A search over point defects in crystals that contain lithium for a chosen change in volume per atom

Our goal is a crystal with a change in volume per atom of 7.90 %, within 0.30 %, among 9 point defects in crystals that contain lithium. With AM05 in SIESTA, we calculate one candidate at a time until we find one. Before starting, we gather the distance to the site's neighbours of each candidate from earlier calculations in the following table.

| candidate | crystal structure | defect | mean distance to neighbours (Å) |
|---|---|---|---|
| Ba2LiOsO6 | Fm-3m | 16.7% S | 2.327 |
| Li4Zn4As3P | P-43m | In-doped, cell of 24 atoms | 2.679 |
| LiBr | rock salt | S-doped, cell of 32 atoms | 2.612 |
| LiAg3O2 | Ibam | Cd-doped, cell of 24 atoms | 2.255 |
| Li2CdPd | Heusler | 25% In | 2.701 |
| Li2ZnCdP2 | R3m | Pd-doped, +2% biaxial strain in the (0001) plane, cell of 24 atoms | 2.495 |
| Li3CrO4 | Pmn2_1 | 12.5% F | 1.918 |
| LiFeP | P4/nmm | 25% Sb | 2.487 |
| LiCuAu | Imma | 12.5% Al | 3.025 |

Among point defects in crystals that contain lithium, earlier results show that the change in volume per atom is mostly smaller when the distance to the site's neighbours is larger, which gives us a sensible order in which to test the candidates. We begin the search with Ba2LiOsO6 with 16.7% S, obtaining a change in volume per atom of 13.75 %. Too high. A crystal with a larger distance to the site's neighbours should bring us closer, so we try Li2CdPd with 25% In with 2.701 Å, which gives 0.04 %. A straight line through the last two results puts the target at a distance to the site's neighbours of about 2.487 Å. Nearest remaining: LiFeP with 25% Sb (2.487 Å), which gives 7.92 %. At 7.92 %, the result for LiFeP with 25% Sb meets the target of 7.90 %, and the search is complete after three runs.